Which of 13 films that contain yttrium has a band gap of 3.76 eV, within 0.20 eV? We calculated the band gap with PBEsol in Quantum ESPRESSO, one candidate at a time. The following table gives the mean nearest-neighbour distance of the candidates, taken from earlier calculations.

```json
[
  {"candidate": "Y2HfSiO7(010)", "crystal structure": "Cm", "film": "9.2 Å", "mean nearest-neighbour distance (Å)": 1.85},
  {"candidate": "YScN2(110)", "crystal structure": "P4/mmm", "film": "4.7 Å", "mean nearest-neighbour distance (Å)": 2.17},
  {"candidate": "Y2Sc3N5(010)", "crystal structure": "Immm", "film": "4.6 Å", "mean nearest-neighbour distance (Å)": 2.16},
  {"candidate": "YMgTl(10-10)", "crystal structure": "P-62m", "film": "6.5 Å", "mean nearest-neighbour distance (Å)": 2.94},
  {"candidate": "Ba2YTaO6(110)", "crystal structure": "Fm-3m", "film": "11.9 Å", "mean nearest-neighbour distance (Å)": 2.15},
  {"candidate": "YCrO3(100)", "crystal structure": "Pnma", "film": "8.3 Å", "mean nearest-neighbour distance (Å)": 1.98},
  {"candidate": "YN(110)", "crystal structure": "rock salt", "film": "6.9 Å", "mean nearest-neighbour distance (Å)": 2.22},
  {"candidate": "Na3YCl6(11-20)", "crystal structure": "R-3", "film": "10.5 Å", "mean nearest-neighbour distance (Å)": 2.61},
  {"candidate": "YS(001)", "crystal structure": "rock salt", "film": "16.4 Å", "mean nearest-neighbour distance (Å)": 2.67},
  {"candidate": "YScIn2N4(110)", "crystal structure": "–", "film": "9 Å, Y at the surface", "mean nearest-neighbour distance (Å)": 2.25},
  {"candidate": "YScO3(100)", "crystal structure": "C2/m", "film": "5.8 Å", "mean nearest-neighbour distance (Å)": 2.11},
  {"candidate": "Y2ScInN4(110)", "crystal structure": "P4mm", "film": "9.5 Å", "mean nearest-neighbour distance (Å)": 2.26},
  {"candidate": "YMgAu2(110)", "crystal structure": "–", "film": "9 Å, Y at the surface", "mean nearest-neighbour distance (Å)": 2.84}
]
```

Earlier results establish a tendency within films that contain yttrium: those with a larger mean nearest-neighbour distance mostly have a smaller band gap. The candidates were chosen with this in mind.

We began with YMgAu2(110), for which the band gap is 0.00 eV. As the result falls short of the target, we turned to a crystal with a smaller mean nearest-neighbour distance, namely Ba2YTaO6(110) (2.15 Å), which yields 2.52 eV. With the value below the target, the search moved to Y2HfSiO7(010), a crystal with a smaller mean nearest-neighbour distance (1.85 Å), which gives 3.93 eV. The result lies within the tolerance, and this crystal is therefore the one sought.